The search covers 11 crystals that contain molybdenum, of which one with a transverse speed of sound of 2.86 km/s, to within 0.08 km/s, is required. Each candidate is calculated individually with PBEsol in GPAW 26.7.0.

The table below lists the volume per atom of each candidate, taken from earlier calculations.

| candidate | volume per atom (Å³) |
|---|---|
| AgMo3 (Cu3Au type) | 15.35 |
| MoN (WC type) | 9.88 |
| AlCo2Mo (P4/mmm) | 11.90 |
| WMoSiGe3 (Amm2) | 14.50 |
| ZrTiIrMo (F-43m) | 16.07 |
| HfFe2MoSb2 (R3m) | 17.20 |
| TaMoC2 (P4/mmm) | 10.58 |
| WMo2C3 (Cm) | 10.19 |
| MoTeO6 (P4mm) | 13.53 |
| MoN2 (P6_3/mmc) | 9.27 |
| Mo2AsP (Pmm2) | 15.01 |

For crystals that contain molybdenum, earlier results suggest that a larger volume per atom usually accompanies a lower transverse speed of sound, and the candidates are chosen with this in mind.

For MoN, the first candidate, the calculation yields 4.52 km/s. The result lies above the target. A candidate with a larger volume per atom is therefore selected, namely AgMo3, at 15.35 Å³, and its calculation yields 3.05 km/s. The last two results, joined by a straight line, point to a volume per atom of about 16.06 Å³. This is best matched among the remaining candidates by ZrTiIrMo (16.07 Å³), for which the value is 2.81 km/s. With this value, the crystal meets the target of 2.86 km/s and the search is complete after three runs.